Hunting for a particular effective electron mass among crystals of three elements

We look for a crystal with an effective electron mass of 0.284 mₑ, within 0.010 mₑ, among 12 crystals of three elements, calculating one candidate after another with PW91 in FLEUR MaX-R8.1. Before any of these values were calculated, the structures were relaxed using PBE. Previous calculations supply the minimum direct gap of all the candidates, gathered in the table below.

\begin{tabular}{lrr}
\hline
candidate & structure & minimum direct gap (eV) \\
\hline
GaAl3N4 & P-43m & 3.328 \\
LiAg3I4 & C2/m & 1.289 \\
Li4PH & I4\_1/a & 1.685 \\
GaBP2 & R3m & 0.793 \\
CsPbCl3 & cubic perovskite & 2.201 \\
RbZnF3 & cubic perovskite & 4.850 \\
Sc5In2N7 & R-3m & 1.521 \\
BaZrO3 & cubic perovskite & 3.406 \\
Li4AsH & I4\_1/a & 1.434 \\
Lu3C2I & P-3m1 & 0.413 \\
Sc3AlO6 & R3 & 4.409 \\
BaTiO3 & cubic perovskite & 1.878 \\
\hline
\end{tabular}

Earlier results for crystals of three elements show that those with a larger minimum direct gap mostly have a larger effective electron mass as well, which helps to guide the choice.

We start with Li4AsH, which gives 0.322 mₑ. Since the value is above the target, a crystal with a smaller minimum direct gap comes next. LiAg3I4, whose minimum direct gap is 1.289 eV, yields 0.340 mₑ. The result for LiAg3I4 is further from the target than before, against the rule of thumb, which means the minimum direct gap does not tell the whole story. The search goes on regardless. To bring the value down, the next choice has a smaller minimum direct gap: GaBP2, at 0.793 eV, giving 0.377 mₑ. Contrary to the rule of thumb, GaBP2 takes us further from the target, a reminder that the minimum direct gap is not the whole story. We carry on. Since the value is above the target, a crystal with a smaller minimum direct gap comes next. Lu3C2I, whose minimum direct gap is 0.413 eV, yields 0.278 mₑ. This is the crystal being sought, so the search ends here.